Among 10 films with (110) faces that contain nitrogen, we look for an ionisation energy of 6.7 eV, within 0.1 eV. Calculations with PBEsol in GPAW test the candidates one after another. The structures were relaxed beforehand with PBE, a different method. From earlier calculations, we already have the band gap for each candidate:

| candidate | crystal structure | film | band gap (eV) |
|---|---|---|---|
| YScInN3(110) | I4mm | 7.1 Å | 0.73 |
| YN(110) | rock salt | 3.5 Å | 0.90 |
| ScAlN2(110) | P4/mmm | 8.7 Å | 1.32 |
| GaN(110) | zinc blende | 6.4 Å | 1.56 |
| Al2Ga2PN3(110) | Fmm2 | 11.9 Å | 0.90 |
| LiNO2(110) | Imm2 | 13.9 Å | 2.01 |
| BN(110) | zinc blende | 9.0 Å | 2.21 |
| NbNO(110) | I4_1md | 4.2 Å | 1.02 |
| MgHfN2(110) | I-42d | 8.6 Å | 1.32 |
| LiSi2N3(110) | Cmc2_1 | 4.6 Å | 3.25 |

We can use a trend here. Earlier results for films with (110) faces that contain nitrogen show that the ionisation energy is mostly higher where the band gap is larger. This points to the next candidate. Candidate one is LiNO2(110). Its calculated ionisation energy is 6.0 eV. That is too low. So a crystal with a larger band gap comes next: BN(110), whose band gap is 2.21 eV. It gives 6.7 eV. It meets the tolerance. This crystal is the answer, found after two runs.